Task: find the strain along [0001] under uniaxial stress that brings the uniaxial stress of ZnCoO3 (R-3) to 1.8 GPa. The result may deviate by 0.2 GPa. We compute with PBEsol in VASP 6.6.1. We can run the calculation at -1, -0.5, +0.5 and +1 %, and at no other setting.

We start at -1 %. The result is -1.8 GPa. The value so far is too low. We know that more stretching needs more tensile stress. The next setting is therefore +0.5 %. It gives 0.9 GPa. A straight line through the last two runs reaches the target at about +1.00 %. The nearest available setting is +1 %. It gives 1.8 GPa. The result is close enough to 1.8 GPa. No further run is needed.